I am looking for a crystal among 12 crystals that contain selenium whose Grüneisen parameter is 0.5, give or take 0.1. Each candidate is calculated separately with PBEsol in VASP.

For each candidate, the shear modulus is known from earlier calculations:

<table>
<tr><th>candidate</th><th>structure</th><th>shear modulus (GPa)</th></tr>
<tr><td>Ba4Se3S</td><td>Pm-3m</td><td>24</td></tr>
<tr><td>La2SeS</td><td>P4/mmm</td><td>40</td></tr>
<tr><td>Cd3SnSe4</td><td>P4/mmm</td><td>29</td></tr>
<tr><td>CoSe2</td><td>Pa-3</td><td>81</td></tr>
<tr><td>La4SeS3</td><td>Pm-3m</td><td>42</td></tr>
<tr><td>NaLi7Se4</td><td>P-43m</td><td>22</td></tr>
<tr><td>K8SeS3</td><td>Pm-3m</td><td>10</td></tr>
<tr><td>Cd4Se3S</td><td>P-43m</td><td>16</td></tr>
<tr><td>ZnCd2Se3</td><td>I-4m2</td><td>18</td></tr>
<tr><td>GePbTeSe</td><td>R3m</td><td>28</td></tr>
<tr><td>MgTiSe3</td><td>R-3</td><td>27</td></tr>
<tr><td>Be4TeSe3</td><td>P-43m</td><td>49</td></tr>
</table>

Among crystals that contain selenium, a higher shear modulus has mostly gone with a larger Grüneisen parameter in earlier results, so I chose the next candidate on that basis.

For MgTiSe3, the first candidate, I get 1.6.

That is too high, so the next candidate should have a lower shear modulus. I chose Cd4Se3S, whose shear modulus is 16 GPa. It gives 0.4.

This crystal meets the criterion, so I stopped after two runs.